This experiment determines, with PET-OMat-S in UPET 0.3.1, the biaxial strain in the (0001) plane at which NbN (NiAs type) has a mean nearest-neighbour distance within 0.0010 Å of 2.2464 Å. Only the settings 0, +1, +2 and +3 % are available for the calculations.

Run 1, at 0 %, gives 2.2294 Å. The current result is too low. It is known that stretching a crystal usually moves its atoms apart, so the search moves to +2 %, where the value is 2.2460 Å. This meets the target of 2.2464 Å within the tolerance, and the search stops here.